**Search over share of Ga replaced by Al for a chosen volume per atom of GaAs (zinc blende)**

Target: a volume per atom of 22.743 Å³ for GaAs (zinc blende), within 0.010 Å³. Calculations with PBEsol in VASP search over share of Ga replaced by Al. The search is limited to runs at 0, 25, 50, 75 and 100 %.

The first run, at 100 %, gives 22.924 Å³. The first run used the extreme setting and gave a value that is too high, so only settings on one side remain. The next is 50 %, which gives 22.808 Å³. A straight line through the last two runs reaches the target at about 22 %. The nearest available setting, 25 %, gives 22.738 Å³. The result lies within tolerance, and the search is complete after three runs.

All runs, in the order made:

| share replaced (%) | volume per atom (Å³) |
|---|---|
| 100 | 22.924 |
| 50 | 22.808 |
| 25 | 22.738 |